The question is which pressure gives Al6AsP5 (P-4m2) a density of 2.685 g/cm³, allowing a deviation of 0.006 g/cm³. I answer it with SIESTA, at the PBE+D3(BJ) level. The available settings are limited to 0, 1, 2, 3 and 4 GPa. No other settings can be run.

Beginning with 0 GPa, I get 2.599 g/cm³. Because pressure raises the density, a value that is too low tells me which side to search. I choose 2 GPa and obtain 2.659 g/cm³. From the last two runs, a straight line points to about 2.9 GPa. At 3 GPa, the nearest available setting, the result is 2.687 g/cm³. With this value inside the tolerance, the search is complete after three runs.